Target: a minimum direct gap of 4.8 eV ± 0.1 eV for SiO2 (rutile), by adjusting the strain along [001] under uniaxial stress. Calculations: PBE, VASP. The calculations can be run at -3, -1.5, 0, +1.5 and +3 % and at no other settings.

We start at 0 % and obtain 5.0 eV. The result lies above the target. To find the direction, a second run at -3 % follows, giving 5.4 eV.

From a linear estimate the target lies at about +1.5 %. Running at the nearest setting, +1.5 %, yields 4.8 eV. With this result inside the tolerance, the search is complete.